Screening crystals that contain chlorine by density

We look for a crystal among 10 crystals that contain chlorine with a density of 2.580 g/cm³. A deviation of up to 0.100 g/cm³ is accepted. Each candidate is calculated separately with VASP at the PBE+D3(BJ) level.

Each candidate comes with a known mean atomic mass, shown here.

```
candidate  structure  mean atomic mass (u)
HfCl4           P2/c                 64.06
BiSbI3Cl3         P3                102.22
Zr2Br5Cl3         P1                 68.83
SnCl3          P-31m                 56.27
Ca2ZnCl6        C2/m                 39.80
CaMgCl4         P2/m                 34.36
Mg2BrCl3          Pm                 39.14
MgCl2          P-4m2                 31.74
RuWAs2Cl2      P-6m2                 84.28
MgCdAsCl        P3m1                 61.77
```

In earlier results for crystals that contain chlorine, candidates whose mean atomic mass is higher mostly have a density that is higher. We rely on this when choosing. The search begins with HfCl4, which gives 3.900 g/cm³. Since the value is too high, we look for a lower mean atomic mass. Ca2ZnCl6 has 39.80 u. It gives 2.619 g/cm³. This is the crystal the search was after. It took two runs to find it.